For Cu2O (Pn-3m), the minimum direct gap is to be brought to 0.60 eV, within 0.01 eV, by choosing the pressure. Calculations with PBEsol in VASP at different settings settle the question. Calculations are available only at 0, 3, 6 and 9 GPa, so the answer has to be chosen from among these settings.

The first run, at 9 GPa, gives 0.70 eV. We started at one end of the available settings, and the value there is too high. Only the settings on the opposite side can help, so the next run uses 3 GPa and yields 0.60 eV. This is within the tolerance, so the search ends here after two runs.